# SrHfO3 (I4/mcm): setting the band gap through the choice of share of Hf replaced by Zr

The aim was a band gap of 4.02 eV for SrHfO3 (I4/mcm), to within 0.02 eV, by adjusting the share of Hf replaced by Zr. The calculations used PBEsol in GPAW 26.7.0. Please keep in mind that only 0, 25, 50, 75 and 100 % can be computed. Intermediate settings are not accessible.

At 0 %, the calculation gives 4.07 eV. Since the starting point was an extreme setting and the result was too high, the search can only move in one direction. The next candidate is 25 %, and it yields 3.95 eV. The target of 4.02 eV falls between the results obtained at the neighbouring settings 0 % and 25 %. Neither is within the tolerance, so no setting is found. The closest result is the one for 0 %, namely 4.07 eV. A linear estimate between the two points gives about 10 %.